### Finding a wanted band gap within crystals of three elements

The target was a band gap of 3.54 eV, within 0.20 eV, among 10 crystals of three elements. Calculations used HSE06 in the unnamed code, one candidate at a time. Before these calculations, the structures were relaxed with PBEsol. For all candidates, the mean atomic mass was known beforehand:

```
candidate  structure  mean atomic mass (u)
Zn2SnO3         P3m1                    50
AgGeAs      P4_2/mmc                    85
ZnCuO2          P3m1                    40
Al3GaTe4       I-42m                    83
LaBO3           Pnma                    40
CuScO2          R-3m                    35
LuNbO4         P-4m2                    55
GaIn4P5          R3m                    68
SrTiO3          Amm2                    37
CaTiO3          P4mm                    27
```

For crystals of three elements, earlier results indicated that the band gap was mostly smaller when the mean atomic mass was higher. Candidates were picked on that basis.

The first calculation, for GaIn4P5, returned 1.35 eV. Too low. A lower mean atomic mass was sought, and Zn2SnO3, at 50 u, gave 0.00 eV. With Zn2SnO3 the result moved away from the target, contrary to the rule of thumb. More than the mean atomic mass was involved, so the search went on. Since the value fell short of the target, CuScO2 was chosen for its lower mean atomic mass of 35 u. Its result was 3.60 eV. This crystal met the target, so the search stopped here.